The aim is to find the pressure at which AlN (wurtzite) has a volume per atom of 10.081 Å³, within 0.040 Å³. Each run is a PBEsol calculation in GPAW. The search is limited to the settings 0, 5, 10 and 20 GPa, since runs are possible there and nowhere else.

At 0 GPa, the first value is 10.535 Å³. So far the result is too high. It is known that pressure lowers the volume per atom. This points to 5 GPa as the next setting, which gives 10.288 Å³. Drawing a straight line through the last two results puts the target near 9.2 GPa. The next run is at 10 GPa, the nearest setting available, and gives 10.067 Å³. That meets the target within the tolerance, so the search finishes with three runs.